There are 12 crystals that contain scandium to choose from. We want one whose band gap is 1.2 eV, to within 0.1 eV. The band gap is calculated for each candidate in turn, with VASP at the PBE level. We already have formation energies for all candidates from earlier calculations. They are listed below.

```
candidate,structure,formation energy (eV/atom)
Sc2AlAg5,R-3m,-0.258
ScInCdO4,R3m,-2.065
ScTaN2F2,P-4m2,-2.135
ScTaGePb3,C2,0.145
ScAl2GaN4,Cm,-1.159
ScAl2InN4,P-42m,-1.000
LaLuSc2O6,I-42m,-3.405
Y2Sc3AlN6,Cm,-1.605
Sc5AlN6,P31m,-1.682
Sc2TiBiO6,R32,-2.594
ScV2IN2,P-6m2,-0.712
ScTaPb2O6,Amm2,-2.366
```

In earlier results for crystals that contain scandium, candidates whose formation energy is higher mostly have a band gap that is smaller. We rely on this when choosing. The first candidate is ScV2IN2. Its band gap comes out as 0.0 eV. The value falls short. Y2Sc3AlN6 has a lower formation energy, namely -1.605 eV/atom. We calculate it and get 0.3 eV. The result is below the target. The next candidate should have a lower formation energy. We take ScTaPb2O6, whose formation energy is -2.366 eV/atom, and get 2.9 eV. The last two results suggest, by a straight line, a formation energy of about -1.868 eV/atom. Among those left, Sc5AlN6 is nearest with -1.682 eV/atom. It yields 0.8 eV. A straight line through the last two points hits the target near a formation energy of -1.812 eV/atom. The best remaining match is ScInCdO4, at -2.065 eV/atom. Its result is 1.2 eV. The target is met by ScInCdO4, which gives 1.2 eV, after five runs.